**A crystal of the required density of states near the Fermi level among crystals that contain zinc**

Out of 11 crystals that contain zinc, the aim was to find one with a density of states near the Fermi level of 0.656 states/eV per atom, allowing 0.020 states/eV per atom. Candidates were calculated one after another with PW91 in SIESTA 5.4.2. All crystal structures had been relaxed beforehand with PBE. The table below listed the candidates with their mean atomic mass, which was known before the search began.

```
candidate   structure  mean atomic mass (u)
ZnFeNiAg         Pmm2                  71.9
Zn2CuO3          Imm2                  40.4
TiZnNiCu         P4mm                  58.9
ZnFeNiAu         Pmm2                  94.2
MgZnFeNi         Pmm2                  51.1
TiVZn6         P4/mmm                  61.4
Zn3AlPt3Si       Amm2                 104.6
Zn3AlPt3Ge       Amm2                 110.1
Zn3AlPt3Pb       Amm2                 126.9
ZnCdFeNi         Pmm2                  73.1
Zn3AlInPt3       Amm2                 115.4
```

The choice was guided by earlier results for crystals that contain zinc: among them, a higher mean atomic mass mostly came with a lower density of states near the Fermi level.

The search started with ZnCdFeNi. Its density of states near the Fermi level was 0.599 states/eV per atom. The value lay below the target, so the search moved to a lower mean atomic mass. For TiVZn6, with 61.4 u, the calculation gave 0.666 states/eV per atom. For TiVZn6, the calculation gave 0.666 states/eV per atom, which met the target of 0.656 states/eV per atom.